### Finding the strain along [1-100] under uniaxial stress that gives Zn6Te5Se (P3m1) a chosen transverse strain

The aim is to find the strain along [1-100] under uniaxial stress at which Zn6Te5Se (P3m1) has a transverse strain of 0.60 %, to within 0.06 %. Each trial setting is calculated with vdW-DF-cx using SIESTA. Runs are available at -2, -1, +1 and +2 % and at no other settings.

The search opens with a run at +1 %, which gives -0.32 %. The value obtained so far is too low. Since a crystal that is stretched in one direction usually shrinks across it, the next run uses -2 %, which gives 0.61 %. With this result inside the tolerance, we stop after two runs. Interpolation between the runs puts the setting for 0.60 % itself at about -1.97 %.